The target is a formation energy of -1.9689 eV/atom, within 0.0600 eV/atom. The candidates are 10 crystals of space group Immm. They are calculated one after the other with PBEsol in SIESTA.

The table lists the volume per atom of each candidate from earlier calculations.

\begin{tabular}{lr}
\hline
candidate & volume per atom (Å³) \\
\hline
NiPd2Si6 & 14.927 \\
Zn3Se2S & 17.335 \\
TiGe3O8 & 9.901 \\
W3SnO8 & 11.704 \\
ZnPb2TeSe2 & 26.757 \\
Zr2VCN2 & 11.101 \\
La3Au4Sn4 & 24.394 \\
Cs2PtS2 & 27.496 \\
TiRu3O8 & 10.435 \\
Sc2AlN3 & 10.341 \\
\hline
\end{tabular}

Earlier work on crystals of space group Immm links volume per atom to formation energy. A larger volume per atom mostly comes with a higher formation energy. The choice of candidates follows this.

The search begins with NiPd2Si6. The result is -0.3085 eV/atom. Too high. Next comes TiGe3O8, whose volume per atom is smaller at 9.901 Å³. Its result is -1.9889 eV/atom. Its result meets the target of -1.9689 eV/atom. This crystal is the answer.